For HfSeS (P3m1), which biaxial strain in the (0001) plane gives a maximum zone-centre phonon frequency without LO shift of 292.24 cm⁻¹? Within 2.00 cm⁻¹ is close enough. Calculations with PBE+D3(BJ) in the unnamed plane-wave code will tell. Calculations can be run at -3, -1.5, 0, +1.5 and +3 %, and at no other setting.

Run one, at 0 %, returns 301.84 cm⁻¹. That is too high. A second point is needed to see the trend. At -3 % the value is 320.27 cm⁻¹. From the last two runs, a linear estimate gives roughly +1.6 %. The closest setting we can use is +1.5 %. There the value is 292.49 cm⁻¹. That is close enough to 292.24 cm⁻¹. The search stops after three runs.

The following table gathers the runs just described. The order is that in which they were made.

```
strain (%),"max. phonon at Γ, no LO shift (cm⁻¹)"
0,301.84
-3,320.27
1.5,292.49
```